# Reaching a chosen lattice parameter b in SnPbO2 (Cmc2_1) by adjusting the pressure

For SnPbO2 (Cmc2_1), the pressure giving a lattice parameter b of 4.97 Å within 0.01 Å is sought through r2SCAN+rVV10 calculations in the unnamed plane-wave code. The accessible settings are limited to 0, 1.5, 3 and 4.5 GPa.

Initially, at 0 GPa, the value is 5.08 Å. Because pressure usually shortens the lattice parameters, a result that is too high points to 1.5 GPa as the next setting. This run gives 5.02 Å. From a straight line through the two latest results, the target lies near 2.7 GPa. We use 3 GPa, the closest setting, and obtain 4.97 Å. The result agrees with the target of 4.97 Å within the tolerance, and the search is complete.